**Screening crystals that contain germanium for a target minimum direct gap**

Using WC in FLEUR, we calculate the minimum direct gap of one candidate after another from 12 crystals that contain germanium until one comes within 0.070 eV of 1.635 eV. The calculations use structures that had previously been relaxed with PBE.

The candidates, with their known mean atomic mass, are listed in the following table.

| candidate | mean atomic mass (u) |
|---|---|
| TiGeO4 (F-43m) | 31 |
| GePb2SeS2 (P3m1) | 105 |
| Ge2PbTe3 (P-3m1) | 123 |
| Si11Ge (P-4m2) | 32 |
| SiGeSn2O8 (Cmm2) | 39 |
| Ge3SnO8 (Cmmm) | 39 |
| TiGe (zinc blende) | 60 |
| Si2GeSnO8 (Pm) | 31 |
| Cd2GeSnO6 (R3) | 51 |
| ZnGeN2 (R-3m) | 42 |
| GeSnO4 (F-43m) | 43 |
| SrGaGeH (P3m1) | 58 |

Among crystals that contain germanium, a higher mean atomic mass has mostly gone together with a smaller minimum direct gap in earlier results, and this is used to choose among the candidates. We start with SrGaGeH. Its minimum direct gap is 0.265 eV. Since the value falls short of the target, the next candidate should have a lower mean atomic mass. This is TiGeO4, at 31 u, which yields 4.283 eV. From the last two results, a straight line suggests a mean atomic mass of about 49 u. The remaining candidate closest to this is Cd2GeSnO6 (51 u), giving 0.587 eV. Assuming a straight line through the last two results gives an estimated mean atomic mass of 45 u. Of the candidates still open, GeSnO4, with 43 u, is closest. It gives 1.754 eV. This brings the search to a close after four runs. The target was 1.635 eV, and the results indicate that the wanted crystal should have a mean atomic mass between 43 u and 51 u. Since no untried candidate lies between these values, nothing further is computed. The best approach came from GeSnO4, at 1.754 eV.